**Which of the crystals of space group R3 has the wanted band gap?**

Using GPAW with HSE06@PBE, we calculate the band gap of 8 crystals of space group R3 one at a time until one comes within 0.20 eV of 6.60 eV. We used crystal structures relaxed earlier with PBE.

We already know the mean atomic mass of each candidate, collected in the table below.

```
candidate  mean atomic mass (u)
Li2HfWS6                  56.86
NaLiNbPS6                 34.62
Li2HfWO6                  47.22
AlB5N6                    13.76
Li2HfWSe6                 85.00
Ga3InS6                   51.63
AlGaO3                    28.94
LiTaNbHO6                 37.78
```

The choice is guided by earlier results for crystals of space group R3: those whose mean atomic mass is higher mostly have a band gap that is smaller. Our first calculation, for Ga3InS6, yields 1.03 eV. Since the result is below the target, the next candidate should have a lower mean atomic mass. We pick AlB5N6 (13.76 u), which gives 6.62 eV. So this crystal is the one sought, found in two runs.